Searching films that contain cadmium for a wanted ionisation energy

Among 12 films that contain cadmium, I'm looking for one whose ionisation energy comes to 5.85 eV, within 0.08 eV. Method: PBE in VASP, one candidate per run. From earlier calculations, the band gap of each candidate is already known:

```
candidate	crystal structure	film	band gap (eV)
SrCd2Sb2(11-20)	P-3m1	9.6 Å	0.63
MgCd3Te2Se2(11-20)	P3m1	9.0 Å	1.62
CdS(110)	zinc blende	6.2 Å	1.76
SrZnCdP2(0001)	–	15 Å, Zn at the surface	0.48
MnCdS2(11-20)	R3m	4.1 Å	0.64
BaCd2P2(10-11)	P-3m1	3.4 Å	1.20
Mg2ZnCdS4(11-20)	P3m1	10.1 Å	2.47
CaZn2CdO4(110)	–	9 Å, Ca at the surface	0.25
CdHgTeSe(11-20)	–	9 Å, Te at the surface	1.16
Mg2ZnCdO4(11-20)	R3m	7.8 Å	1.32
Ca2Zn3CdSb4(10-11)	–	14 Å, Cd at the surface	0.38
CdTe(110)	zinc blende	7.0 Å	1.48
```

Among films that contain cadmium, a larger band gap has mostly gone with a higher ionisation energy in earlier results, so the search uses that as a guide.

The first run is for Ca2Zn3CdSb4(10-11): 3.90 eV. Too low. Going to a larger band gap, I picked CdS(110) (1.76 eV), which gives 5.89 eV. So this crystal is the one, and no further candidates need checking.